Goal: the share of S replaced by Se at which the lattice parameter c of Cu2ZnSnS4 (I-4) reaches 10.9386 Å, within 0.0300 Å. Calculations with rev-vdW-DF2 in CP2K 2026.2 answer this. Only the settings 0, 25, 50, 75 and 100 % are available for runs.

Starting at 75 % gives 11.4017 Å. This is too high, and one run does not show which way to go, so a second run follows at 25 %. It gives 11.1084 Å. Right direction, too short a step. We continue to 0 % and get 10.9500 Å. The result meets the target of 10.9386 Å within tolerance, and the search is complete.